### Finding the biaxial strain in the (10-10) plane that gives Mg3Sb2 (P-3m1) the wanted volume per atom

Which biaxial strain in the (10-10) plane gives Mg3Sb2 (P-3m1) a volume per atom of 25.28 Å³, within 0.04 Å³? Calculations with PBEsol in VASP 6.6.1 settle this. We can run the calculations only at -3, -2, -1 and 0 %.

We start at 0 % and get 25.81 Å³. The current value is too high. Physics tells us that stretching a crystal usually gives it more volume. On that basis we pick -2 % next and get 25.28 Å³. That is close enough to the target of 25.28 Å³, and the search ends.